## A search among crystals of space group R3m for a chosen minimum optical phonon frequency

Among 12 crystals of space group R3m, I looked for one with a minimum optical phonon frequency of 31 cm⁻¹, within 6 cm⁻¹, calculating the minimum optical phonon frequency with PW91 in SIESTA for one candidate at a time. For each candidate, the volume per atom has been calculated previously and is given in the following table.

```
candidate  volume per atom (Å³)
GaInSbP                    28.6
GaInBiAs                   31.8
In2AsP                     28.4
ZnCdSe2                    26.8
MgSiN2                     11.2
In2SbP                     31.7
KNbO3                      13.3
AlInO3                     11.4
TiAlWC                     13.8
TiWCN                      10.3
TaAlWC                     14.3
GaInSbAs                   30.2
```

For crystals of space group R3m, earlier results indicate that the minimum optical phonon frequency is mostly lower where the volume per atom is larger. The choice of candidates followed this.

The first calculation, for In2AsP, gave 47 cm⁻¹.

This value is too high. A larger volume per atom was called for, so I chose GaInSbAs, at 30.2 Å³, which gave 43 cm⁻¹.

As the value was too high, I moved to GaInBiAs, whose volume per atom of 31.8 Å³ is larger. It gave 34 cm⁻¹.

This crystal is therefore the one sought, found after three runs.